# Setting the uniaxial stress of GaAgTe2 (I-42d) by variation of strain along [110] under uniaxial stress

At which strain along [110] under uniaxial stress does the uniaxial stress of GaAgTe2 (I-42d) reach -0.371 GPa, within 0.050 GPa? This is determined by calculations with r2SCAN in VASP 6.6.1. The available settings are limited to -1, -0.5, +0.5 and +1 %.

The search begins at -0.5 %, which gives -0.252 GPa.

Result so far: too high. It is known that more stretching needs more tensile stress. Accordingly, -1 % was run next and gave -0.506 GPa.

The results for the neighbouring settings -1 % and -0.5 % enclose the target of -0.371 GPa, but neither lies within the tolerance, so no suitable setting was found. The nearer of the two is -0.5 %, which gave -0.252 GPa. Interpolating linearly, the target is reached at about -0.73 %.